Selecting from films with (111) faces that contain molybdenum by work function

This search looks through 9 films with (111) faces that contain molybdenum for a work function of 5.2 eV, within 0.1 eV. I ran PBEsol calculations in GPAW for one candidate after another. Earlier calculations provide the mean nearest-neighbour distance for all candidates. I list them here.

| candidate | crystal structure | film | mean nearest-neighbour distance (Å) |
|---|---|---|---|
| Co3Mo(111) | Cu3Au type | 6.1 Å | 2.4686 |
| Nb2Mo9(111) | – | 10 Å, Nb at the surface | 2.6105 |
| Ag2Mo9(111) | – | 10 Å, Ag at the surface | 2.6258 |
| Fe2Mo7(111) | – | 8 Å, Fe at the surface | 2.5029 |
| Ni3Mo2Si4(111) | – | 9 Å, Mo at the surface | 2.3145 |
| Nb2Mo7(111) | – | 8 Å, Nb at the surface | 2.6033 |
| Mo(111) | bcc | 6.3 Å | 2.5941 |
| W2Mo9(111) | – | 10 Å, W at the surface | 2.5661 |
| W2Mo7(111) | – | 8 Å, W at the surface | 2.5533 |

To choose among the candidates, I rely on earlier results for films with (111) faces that contain molybdenum, which show that those with a larger mean nearest-neighbour distance mostly have a smaller work function. My first calculation was for Ag2Mo9(111). It gave 4.2 eV. To bring the value up, I picked Co3Mo(111), with a smaller mean nearest-neighbour distance (2.4686 Å), and got 5.2 eV. This is the crystal the search was meant to find, and no further candidates need checking.